Density across crystals of space group Immm that contain selenium: search for a target value

The task was to identify, among 11 crystals of space group Immm that contain selenium, a crystal with a density of 7.82 g/cm³ ± 0.10 g/cm³. I calculated candidates one by one using MACE-MPA-0 in MACE. The candidates and their known mean atomic mass are as follows.

| candidate | mean atomic mass (u) |
|---|---|
| Zn2PbSe3 | 95.81 |
| SnPb2TeSe2 | 136.44 |
| CdPb2Se2S | 119.47 |
| MgCd2Se3 | 81.01 |
| Pb5SeS4 | 124.32 |
| Sn5SeS4 | 80.08 |
| Pb3Te2Se | 159.30 |
| Ge5SeS4 | 57.04 |
| GaSbSe3 | 85.68 |
| Mg3SeS2 | 36.00 |
| ZrHf3Se8 | 104.87 |

Among crystals of space group Immm that contain selenium, earlier results indicate that a higher mean atomic mass usually comes with a higher density. This tells me which candidate to try.

I started with Ge5SeS4 and obtained 4.56 g/cm³. To bring the value up, I picked SnPb2TeSe2, with a higher mean atomic mass (136.44 u), and got 7.29 g/cm³. The two latest results, joined by a straight line, point to a mean atomic mass of roughly 151.85 u. I chose Pb3Te2Se, whose mean atomic mass of 159.30 u is closest, and got 7.85 g/cm³. For Pb3Te2Se I obtained 7.85 g/cm³, which meets the target. In total I needed three runs.